Calculations with PBEsol, performed in the unnamed plane-wave code, are used to determine the strain along [110] under uniaxial stress at which ZrCu (CsCl type) attains a uniaxial stress of -0.791 GPa, to within 0.100 GPa. The set of settings at which calculations were possible is limited to -1.6, -0.8, +0.8 and +1.6 %.

The starting point is +0.8 %, for which the calculation returns 0.569 GPa. At this stage the result is too high. It is known that more stretching needs more tensile stress, and the search therefore moves to -0.8 %. This setting gives -0.493 GPa. A straight line through the preceding two runs meets the target at approximately -1.25 %. Since -1.6 % is the nearest setting available, the calculation is made there, giving -0.832 GPa. This lies within the tolerance around the target of -0.791 GPa, and the search ends after three runs.